The aim is to find the biaxial strain in the (001) plane at which Si4GeSn (Imm2) has a volume per atom of 23.71 Å³, to within 0.03 Å³. The runs use GFN1-xTB in tblite 0.8.0. Only the settings -2.25, -1.5, -0.75 and 0 % are available, so the search is limited to these values.

We start at 0 % and get 23.86 Å³. The value so far is too high. Since stretching a crystal usually gives it more volume, we move to -1.5 %, which gives 23.53 Å³. A linear estimate based on the last two runs gives -0.68 %. Next is -0.75 %, the closest available setting, with a result of 23.70 Å³. The value lies within the tolerance of the target, so no further runs are needed.